Finding a crystal with a given longitudinal speed of sound among crystals of space group Cmm2

This section searches 14 crystals of space group Cmm2 for one with a longitudinal speed of sound of 7.23 km/s, to within 0.10 km/s. Candidates are calculated one at a time with PET-OMAD-S in UPET.

The following table collects the volume per atom of every candidate, taken from earlier calculations.

```
candidate	volume per atom (Å³)
Mg3Sb2As2P2	26.29
Si4GeSn3	25.26
Ti4PdPt3Si2Sn2	17.93
Ga2In2Sb3P	29.06
TiVW2O8	10.53
Si5Sn2C	20.19
Si5Sn2Pb	25.40
Sc3Al3Ga2As8	24.62
Si3Ge2PbC2	16.87
Sc3Al3Ga2N8	12.03
In2B2SbP3	19.10
Nb2WMoSi8	13.86
Si5GeSn2	23.53
Sc3Al3Ga2P8	22.20
```

Earlier results for crystals of space group Cmm2 indicate that a larger volume per atom mostly goes together with a lower longitudinal speed of sound. The choice of candidates was based on this.

1. The search begins with Sc3Al3Ga2N8, for which the calculation gives 8.01 km/s.
2. As this is above the target, the next candidate is Si3Ge2PbC2, whose volume per atom of 16.87 Å³ is larger. Its calculation yields 5.19 km/s.
3. By a linear estimate from the last two runs, the target lies at a volume per atom of about 13.37 Å³. The calculation for the nearest remaining candidate, Nb2WMoSi8 with 13.86 Å³, gives 7.21 km/s.

This value meets the target within the tolerance, so this crystal is the one being looked for.